We looked for the uniaxial strain along z at which the shortest interatomic distance of Ge (diamond) comes to 2.453 Å, allowing a tolerance of 0.001 Å. Each run used r2SCAN in the unnamed plane-wave code. Calculations are available only at the following settings: -3, -2.5, -2, -1.5, -1, -0.5 and 0 %.

At 0 %, the starting point, the result is 2.457 Å.

The value so far is too high. Since stretching a crystal usually moves its atoms apart, the next setting to try is -0.5 %, which gives 2.453 Å. This is within the tolerance of the target, so the search stops here after two runs.